The aim is to find, among 10 crystals of space group Fmmm, a crystal whose longitudinal speed of sound is 5.832 km/s within 0.090 km/s. We calculate one candidate after another, using PET-OMat-S in UPET 0.3.1.

Earlier calculations provide the mean nearest-neighbour distance of every candidate. We collect them in the following table.

```
candidate,mean nearest-neighbour distance (Å)
Rb2Bi3,3.425
Sc2AlInN4,2.194
MnCo2,2.436
Nb6W,2.813
CoNiB,2.120
Nb3Al7Ru2,2.743
Hf3Co4Ni2Si6,2.366
ZrMoSi,2.626
Mn2Al3InCo2,2.574
MnFe3Co2Ni2,2.473
```

Earlier results for crystals of space group Fmmm show that those with a larger mean nearest-neighbour distance mostly have a lower longitudinal speed of sound, and we use this to guide the choice.

ZrMoSi goes first, with a longitudinal speed of sound of 6.403 km/s. To bring the result down, we choose Nb3Al7Ru2, whose mean nearest-neighbour distance is larger at 2.743 Å. The calculation gives 5.914 km/s. With this result inside the tolerance, the search has found its crystal after two runs.